**Searching beryllium-doped crystals for a target change in volume per atom**

We search 9 beryllium-doped crystals for one with a change in volume per atom of -5.890 %, within 0.200 %, computing candidates one by one with r2SCAN+D3(BJ) in the unnamed code.

Below, each candidate is listed with its distance to the site's neighbours from earlier calculations.

```
candidate  crystal structure                      defect  mean distance to neighbours (Å)
SiC                   P6_3mc  Be-doped, cell of 48 atoms                            1.906
InSe                   P-6m2  Be-doped, cell of 32 atoms                            2.484
Cu2ZnSnS4              I-42m  Be-doped, cell of 32 atoms                            2.152
PtSe2              CdI2 type  Be-doped, cell of 27 atoms                            2.439
MgGeP2                 I-42d  Be-doped, cell of 40 atoms                            2.255
SnS2               CdI2 type  Be-doped, cell of 27 atoms                            2.404
SnSe2              CdI2 type  Be-doped, cell of 27 atoms                            2.543
ZnTe                wurtzite  Be-doped, cell of 36 atoms                            2.477
SiO2                P4_2/mnm  Be-doped, cell of 48 atoms                            1.810
```

For beryllium-doped crystals, earlier results mostly pair a larger distance to the site's neighbours with a smaller change in volume per atom. Candidates are picked with this in mind. The first candidate is Be-doped ZnTe, with a change in volume per atom of -1.248 %. The value lies above the target. Next is Be-doped SnSe2, whose distance to the site's neighbours of 2.543 Å is larger, and it gives -5.906 %. This crystal is the one sought, so the search ends after two runs.